# Li3Sb (Fm-3m): setting the mean nearest-neighbour distance by way of the share of Sb replaced by Bi

Using r2SCAN in VASP 6.6.1, we look for the share of Sb replaced by Bi that brings the mean nearest-neighbour distance of Li3Sb (Fm-3m) to 2.867 Å, within 0.003 Å. What we have to work with is a fixed set of settings, namely 0, 25, 50, 75 and 100 %.

First we try 50 %. That gives 2.853 Å. That's below the target. Since one run can't tell us the direction, we add a run at 25 %, which gives 2.834 Å. The linear estimate from the last two runs is about 68 %. We take 75 %, as close as we can get, which gives 2.866 Å. That is within the tolerance of the target, so the search stops here.